# Searching crystals of space group R3m for a target maximum zone-centre phonon frequency without LO shift

Which of 11 crystals of space group R3m reaches a maximum zone-centre phonon frequency without LO shift of 244.3 cm⁻¹, within 9.0 cm⁻¹? We answer this with PBE+D3(BJ) in CP2K, calculating one candidate at a time. Earlier calculations give the mean nearest-neighbour distance of each candidate, listed below.

```
candidate   mean nearest-neighbour distance (Å)
CdSnBiP                                  2.6340
InBSbP                                   2.1952
CdPbS2                                   2.6261
GePbP2                                   2.4218
AlGaIn2Sb4                               2.7253
HgPbTeSe                                 2.8117
GaInTe2                                  2.7037
In2AsP                                   2.5855
Zn2AsBr                                  2.4534
CdHgS2                                   2.5511
BiSbSe3                                  2.8786
```

Earlier results for crystals of space group R3m show that those with a larger mean nearest-neighbour distance mostly have a lower maximum zone-centre phonon frequency without LO shift. This guides the choice among the candidates. In2AsP comes first and gives a maximum zone-centre phonon frequency without LO shift of 303.1 cm⁻¹. Too high, so we choose CdSnBiP, whose mean nearest-neighbour distance is larger at 2.6340 Å. Its result is 291.4 cm⁻¹. A straight line through the last two results puts the target at a mean nearest-neighbour distance of about 2.8292 Å. Among the remaining candidates, HgPbTeSe comes nearest (2.8117 Å), and it gives 152.1 cm⁻¹. From a straight line through the last two points, the target lies at a mean nearest-neighbour distance near 2.6941 Å. The nearest remaining crystal, GaInTe2 at 2.7037 Å, returns 242.6 cm⁻¹. This is the crystal the search looks for, so the search stops.